Using PET-MAD-S 1.6 in UPET 0.3.1, I searched for the biaxial strain in the (001) plane at which the volume per atom of AlP (zinc blende) equals 20.28 Å³, within a tolerance of 0.04 Å³. Only the settings -1.2, 0, +1.2 and +2.4 % can be run, and no values in between.

The first run, at +2.4 %, gave 21.02 Å³. It is known that stretching a crystal usually gives it more volume. As the value was too high, the next run used +1.2 %, and the result was 20.78 Å³. On a straight line through the two latest runs, the target falls at about −1.3 %. The run at −1.2 %, the closest available, gave 20.27 Å³. With this result the target is met within the tolerance, after three runs.

I have collected all of these runs in the following table, in chronological order.

<table>
<tr><th>strain (%)</th><th>volume per atom (Å³)</th></tr>
<tr><td>2.4</td><td>21.02</td></tr>
<tr><td>1.2</td><td>20.78</td></tr>
<tr><td>−1.2</td><td>20.27</td></tr>
</table>